Search over share of Te replaced by P for a target formation energy in AuTe2I (Pmma)

At what share of Te replaced by P does the formation energy of AuTe2I (Pmma) come to 0.0159 eV/atom, within 0.0100 eV/atom? To answer this, we ran calculations with PBEsol in GPAW at a sequence of settings. Our runs are restricted to 0, 25, 50, 75 and 100 %, which means any answer must come from among these points.

At 25 %, the first calculation returned -0.1190 eV/atom.

Since the value was below the target and one run alone gave no indication of direction, we tried 75 % next and obtained 0.0100 eV/atom.

That is close enough to the target of 0.0159 eV/atom, and no further runs were needed.